**Search over biaxial strain in the (10-10) plane for a target volume per atom in ZnS (P6_3mc)**

The biaxial strain in the (10-10) plane is sought at which ZnS (P6_3mc) has a volume per atom of 20.912 Å³ (tolerance 0.040 Å³). Runs are done with PBE in the unnamed plane-wave code. Runs can only be made at the following settings: 0, +1, +2 and +3 %.

Starting at 0 %, the result is 20.168 Å³. The result so far is too low, and stretching a crystal usually gives it more volume. On that basis the search continues with +1 %, which returns 20.419 Å³. A straight line through the last two runs reaches the target at about +3.0 %. The nearest available setting, +3 %, gives 20.929 Å³. The search ends here, since the result is close enough to the target. Total: three runs.